### Picking a crystal from crystals of space group I-4m2 by its band gap

One of 11 crystals of space group I-4m2 is wanted with a band gap of 2.76 eV, within 0.10 eV. Candidates are calculated one at a time with r2SCAN, using GPAW 26.7.0. The crystal structures used here had previously been brought to equilibrium with PBE. For every candidate, the mean atomic mass is known in advance and given in the following table.

| candidate | mean atomic mass (u) |
|---|---|
| NbAl2Ni | 51.4 |
| ZrTiO4 | 33.8 |
| CaFeCoSb2 | 79.7 |
| Ga2InSb2As | 95.5 |
| ScNbSi2O8 | 26.8 |
| Al2GaAs3 | 58.1 |
| TiSnO4 | 38.4 |
| ZrHfGe2O8 | 45.2 |
| AlGa2BiAs2 | 87.5 |
| ZrNiRuSi2 | 61.4 |
| Mg2HgTe2Se | 97.2 |

In earlier calculations on crystals of space group I-4m2, a higher mean atomic mass has mostly been accompanied by a smaller band gap, which gives the search a sensible direction. To start with, CaFeCoSb2 is calculated and gives 0.00 eV. That is too low, so the next candidate should have a lower mean atomic mass: TiSnO4, with 38.4 u. It gives 2.72 eV. That falls inside the tolerance, so this is the crystal the search set out to find.